# Matching a wanted formation energy across crystals of space group Pm

The task: find one of 13 crystals of space group Pm whose formation energy is −0.264 eV/atom, within 0.040 eV/atom. We calculate candidates one by one with r2SCAN+D3(BJ) in GPAW. Each candidate comes with a known mean atomic mass, listed below.

```
candidate      mean atomic mass (u)
Hf2Sn2Te5S3                  110.71
ScTaS6                        52.28
Re4Te5Se3                    134.98
Ga2In6Te3Se5                 100.38
TaAlSe2S2                     71.67
Al8Te3Se3S2                   56.23
Hf2TeSeS2                    104.61
VWMo2Te8                     120.62
In2BiSbTe6                   132.60
Hf2Sn2TeSe4S3                 94.51
NbPtTe2Se2                   116.85
Hf2P3I3                      103.83
Sn4Se3S5                      72.67
```

For crystals of space group Pm, earlier results link the two properties: when the mean atomic mass is higher, the formation energy is mostly higher. We choose candidates with this in mind. Candidate one is NbPtTe2Se2. The calculation gives −0.487 eV/atom. Below the target. Next comes In2BiSbTe6, with a higher mean atomic mass of 132.60 u. It gives −0.287 eV/atom. This is the crystal we are looking for, so the search ends.